A crystal with a chosen ionisation energy among films with (100) faces

Task: among 9 films with (100) faces, find one with an ionisation energy of 6.37 eV, within 0.10 eV. Method: PBEsol. Program: CP2K 2026.2. One candidate per run. Before these calculations, the structures had been relaxed with HSE06.

Table: band gap for each candidate, from earlier calculations.

```
candidate	crystal structure	film	band gap (eV)
ZnCd4Te4Se(100)	I-4m2	9.0 Å	1.354
Ba2Cu2O3(100)	C2/m	19.4 Å	1.674
HfO2(100)	P2_1/c	15.1 Å	3.752
Zn2GeSnAs4(100)	I-4	8.6 Å	0.238
CdHg2Se2S(100)	Cmc2_1	19.2 Å	0.431
TaZn2N3(100)	Cmc2_1	4.9 Å	2.006
SrAlGaSe4(100)	P4/nbm	3.8 Å	2.304
Sr3SiO(100)	Pnma	10.6 Å	0.266
Cd4HgTe4Se(100)	Imm2	4.5 Å	1.970
```

Earlier data on films with (100) faces: band gap and ionisation energy mostly rise together. So a larger band gap points to a higher ionisation energy. This guides the selection. The first candidate, Cd4HgTe4Se(100), gives 5.40 eV. Too low. So the next candidate has a larger band gap. This is SrAlGaSe4(100), at 2.304 eV. Result: 5.81 eV. Below the target. Next candidate: HfO2(100), with a larger band gap of 3.752 eV. Result: 7.48 eV. Status after three runs: no crystal found. The wanted band gap lies between 2.304 eV and 3.752 eV, according to the data and the search rule. No candidate left to try has a band gap in this window. The closest result came from SrAlGaSe4(100) (5.81 eV).